The pressure at which the lattice parameter c of CaSi (Cmcm) equals 3.7688 Å, to within 0.0070 Å, is found by calculations in UPET 0.3.1 with PET-OMat-S. Only the following settings are available for calculation: 0, 2, 4, 6 and 8 GPa.

At 0 GPa, the first run yields 3.9011 Å.
The current result is too high. It is known that pressure usually shortens the lattice parameters. The search therefore moves to 4 GPa, which yields 3.8279 Å.
Fitting a straight line to the last two runs gives roughly 7.2 GPa. The closest setting is 8 GPa, where the value is 3.7701 Å.
The deviation from the target 3.7688 Å is within the tolerance. The search ends here.